The question addressed here is which of 14 crystals that contain germanium has a minimum direct gap of 1.0 eV, within 0.2 eV. The minimum direct gap is calculated with HSE06@PBE in GPAW, one candidate at a time. Prior to these calculations, all structures were relaxed with PBEsol. The table below lists the candidates together with their mean atomic masses, which are already known.

| candidate | mean atomic mass (u) |
|---|---|
| CsGeBr3 (R3m) | 89.05 |
| HfGeO3 (cubic perovskite) | 59.82 |
| Si5Ge (P3m1) | 35.51 |
| GeSnO4 (Pnc2) | 42.56 |
| Zr3GeO8 (I-42m) | 39.52 |
| Ag2Ge2O3 (R-3m) | 58.43 |
| Zn3In2GeO8 (Cm) | 44.74 |
| Mg2Cd2SiGeO8 (Imm2) | 35.87 |
| BaGeO3 (P6_3/mmc) | 51.59 |
| Si3Ge2SnN8 (C2/m) | 32.88 |
| Ge3SnTe4 (Cm) | 105.88 |
| SiGePb2O8 (P-4m2) | 53.59 |
| ZrSiGe2O8 (C2/m) | 32.71 |
| Li8GeO6 (R-3) | 14.94 |

For crystals that contain germanium, earlier results indicate that the minimum direct gap is mostly smaller where the mean atomic mass is higher. The choice of the next candidate follows this. A first calculation for HfGeO3 yields 3.0 eV. This is too high, so a crystal with a higher mean atomic mass is taken next: CsGeBr3, whose mean atomic mass is 89.05 u. It gives 0.9 eV. This crystal is the one looked for, and no further candidates need to be examined.